## A target effective hole mass among crystals of three elements

The search covers 16 crystals of three elements and looks for an effective hole mass of 3.1 mₑ, allowing 0.1 mₑ. Candidates are calculated singly with PBE, using SIESTA. Earlier calculations already provide the minimum direct gap for every candidate, and these values are collected in the following table.

```
candidate          minimum direct gap (eV)
Zn5Cd3S8 (P3m1)                       1.41
NaCoO2 (R-3m)                         0.84
ZrGeO4 (P2_12_12)                     2.73
Ti3SiC4 (P-43m)                       0.65
SnSiO4 (C222_1)                       2.95
HfTiO4 (P-42_1m)                      2.38
ScInN2 (I-42d)                        2.34
ScB3N4 (Cm)                           1.06
SrMgS2 (R-3m)                         3.02
CdZnS2 (P3m1)                         1.45
Al2GaSb3 (I-4m2)                      0.62
TiSnO3 (Amm2)                         2.03
Cd5HgTe6 (P3m1)                       0.37
Ga5In2P7 (R3m)                        0.80
Zn3HgTe4 (P3m1)                       0.63
K2MoO4 (spinel)                       4.34
```

In earlier results for crystals of three elements, crystals whose minimum direct gap is larger mostly have an effective hole mass that is larger, which serves as a guide for the selection.

The search starts with ZrGeO4, and the calculation gives 1.7 mₑ.

This is too low, so the next candidate should have a larger minimum direct gap. The choice is K2MoO4, whose minimum direct gap is 4.34 eV, and it gives 3.1 mₑ.

This crystal satisfies the target within the tolerance, which ends the search after two runs.